For 11 crystals of two elements, the task is to find one whose volume per atom equals 10.3 Å³ within 0.9 Å³, by calculating the volume per atom of single candidates in VASP with BLYP+D3. The mean atomic mass is known for all candidates, as shown in the table.

| candidate | structure | mean atomic mass (u) |
|---|---|---|
| MgTe | wurtzite | 76.0 |
| BaS | rock salt | 84.7 |
| WC | WC type | 97.9 |
| ZnS | wurtzite | 48.7 |
| Li2Se | antifluorite | 31.0 |
| BeTe | zinc blende | 68.3 |
| ScF3 | ReO3 type | 25.5 |
| TiO2 | I4_1/amd | 26.6 |
| VS2 | CdI2 type | 38.4 |
| TiS3 | P2_1/m | 36.0 |
| SiC | P6_3mc | 20.0 |

Among crystals of two elements, a higher mean atomic mass has mostly been found together with a larger volume per atom in earlier results, and the search is guided accordingly.

A first calculation for ScF3 gave a volume per atom of 16.9 Å³. To bring the value down, the search moved to a lower mean atomic mass: SiC, with 20.0 u, gave 10.6 Å³. The target is met by SiC, at 10.6 Å³. The search required two runs.